We want the pressure at which the band gap of Al2CuAuSe4 (I-4) reaches 0.606 eV, within 0.010 eV. PBEsol calculations in VASP answer this. We can run the calculation only at 0, 1, 2 and 4 GPa.

At 0 GPa the calculation gives 0.538 eV.

With the first run placed at the extreme end of the range and its result too low, the search could only move in one direction. 1 GPa was therefore tried next, giving 0.600 eV. We are within the tolerance now, and the search stops after two runs.